# A target formation energy among crystals that contain germanium

The aim here is to find, among 16 crystals that contain germanium, one with a formation energy of -1.7340 eV/atom to within 0.1000 eV/atom. Each candidate is calculated in turn using MACE-MPA-0 in MACE. From earlier calculations, we have the following values of volume per atom for the candidates.

| candidate | structure | volume per atom (Å³) |
|---|---|---|
| Ge3Sn | P-3m1 | 26.269 |
| Si3GeO8 | Cmmm | 8.487 |
| Ni3RuSiGe | Pmn2_1 | 12.032 |
| La2GePbO6 | I4/m | 14.619 |
| V2Ni6Si3Ge | P3m1 | 11.754 |
| TiNbGe | P-62m | 16.261 |
| Cd2SiGeO6 | P2_1/c | 10.125 |
| GeSn3O8 | Pmmm | 11.875 |
| Ge3Sn | P-4m2 | 26.062 |
| GeSnO4 | P-6m2 | 25.482 |
| GeSnO4 | P-4m2 | 11.077 |
| CaGe2Sn2 | P-3m1 | 26.878 |
| Ge2BiSb3Se8 | C222 | 27.057 |
| Ni2Ir2SiGe | P-6m2 | 12.652 |
| Pd3PtSi2Ge2 | Cm | 15.668 |
| Ge4TeS3 | R3m | 25.467 |

Looking at earlier results for crystals that contain germanium, a larger volume per atom usually comes with a higher formation energy. The search makes use of this. Starting with Ni2Ir2SiGe, the calculation gives -0.2882 eV/atom. Too high, so a smaller volume per atom is called for. The next choice is Si3GeO8, at 8.487 Å³, and it yields -2.5206 eV/atom. A linear estimate through the two most recent results gives a volume per atom of about 9.955 Å³. Of the candidates still available, Cd2SiGeO6 lies nearest at 10.125 Å³, and its result is -1.7336 eV/atom. That settles it: this is the crystal the search set out to find.